We have 11 crystals of four elements and want the one whose formation energy is −1.043 eV/atom, within 0.070 eV/atom. Each candidate gets its own PBE calculation in VASP 6.6.1, one after another. Each candidate's mean nearest-neighbour distance is already known from earlier calculations, and the table below lists them:

```json
[
  {"candidate": "Mn2ZnCdTe4 (R3m)", "mean nearest-neighbour distance (Å)": 2.733},
  {"candidate": "AuSn2SbS5 (P3m1)", "mean nearest-neighbour distance (Å)": 2.653},
  {"candidate": "VW2Si5Ge (Cm)", "mean nearest-neighbour distance (Å)": 2.595},
  {"candidate": "AlGa2InO6 (P-3m1)", "mean nearest-neighbour distance (Å)": 1.984},
  {"candidate": "Hf3TaW2N6 (P-6)", "mean nearest-neighbour distance (Å)": 2.131},
  {"candidate": "Ag2Au3BrCl4 (R3m)", "mean nearest-neighbour distance (Å)": 2.572},
  {"candidate": "Ag2SnAs2S6 (P-3)", "mean nearest-neighbour distance (Å)": 2.366},
  {"candidate": "HgPb2TeO6 (Fm-3m)", "mean nearest-neighbour distance (Å)": 2.189},
  {"candidate": "GaFe3Mo3Ge (Pm)", "mean nearest-neighbour distance (Å)": 2.594},
  {"candidate": "LiYSO (P3m1)", "mean nearest-neighbour distance (Å)": 2.186},
  {"candidate": "TiCo6Si3Ge3 (P3m1)", "mean nearest-neighbour distance (Å)": 2.392}
]
```

Earlier results for crystals of four elements show that a larger mean nearest-neighbour distance mostly goes with a higher formation energy, and we use that to pick the next candidate.

1. Beginning with AlGa2InO6, we get a formation energy of −1.957 eV/atom.
2. Since that is too low, HgPb2TeO6, with a larger mean nearest-neighbour distance of 2.189 Å, is next. Result: −0.809 eV/atom.
3. A straight line through the last two results puts the target at a mean nearest-neighbour distance of about 2.147 Å. Among the candidates left, Hf3TaW2N6 comes nearest with 2.131 Å, and it gives −1.055 eV/atom.

That matches the target of −1.043 eV/atom, so this is the crystal the search was after.